### Finding the pressure that sets the density of In5Ni2Ag2Bi (P3m1)

We seek the pressure that brings the density of In5Ni2Ag2Bi (P3m1) to 8.581 g/cm³. The tolerance is 0.010 g/cm³. Calculations use PET-OMat-S in UPET. Calculations are available only at 0, 0.5, 1, 1.5 and 2 GPa.

Run one uses 0 GPa and gives 8.508 g/cm³.

Because pressure raises the density, a result that is too low points to 0.5 GPa. That setting gives 8.576 g/cm³. It matches the target of 8.581 g/cm³ within the tolerance. No further runs are needed.